The question is which shear strain between [001] and [110] brings the mean nearest-neighbour distance of CdGeAs2 (I-42d) to 2.4902 Å, within 0.0005 Å. Calculations with r2SCAN in the unnamed plane-wave code answer it. The available settings are limited to 0, +1.2, +2.4 and +3.6 %.

The first run, at 0 %, gives 2.4961 Å.

Run one sat at the edge of the available settings and came out too high. With one side left to search, +1.2 % is next. Result: 2.4930 Å.

The last two runs, joined by a straight line, put the target near +2.3 %. The run at +2.4 %, the closest setting available, gives 2.4899 Å.

The target was 2.4902 Å. This result is within tolerance, and the search stops here.